Finding the biaxial strain in the (001) plane that gives Co2Mo (cubic Laves) a target net spin moment per atom

Here we search for the biaxial strain in the (001) plane that brings the net spin moment per atom of Co2Mo (cubic Laves) to 0.475 μB within 0.010 μB, using PBEsol in GPAW. We can only run the calculation at the following settings: -2.4, -1.2, 0, +1.2 and +2.4 %.

The first run, at 0 %, gives 0.399 μB. That is too low, and from a single run we cannot tell which way to go. A second run at +1.2 % gives 0.469 μB. This is close enough to 0.475 μB, so the search is complete after two runs.